Here the target is a volume per atom of 15.540 Å³ for CdF2 (rutile), within 0.040 Å³, and the quantity we vary is the biaxial strain in the (001) plane. Calculations are done with PBEsol in VASP 6.6.1. Keep in mind that calculations are available only at -2.4, -1.2, 0, +1.2 and +2.4 %, so the answer has to be one of these settings.

The first run, at 0 %, gives 15.364 Å³. So far the result is too low. Recall that stretching a crystal usually gives it more volume. Following that, we try +2.4 % next and obtain 15.744 Å³. A linear estimate from the last two points puts the target near +1.1 %. We take the closest setting, +1.2 %, and obtain 15.551 Å³. This is within the tolerance, so the search stops here.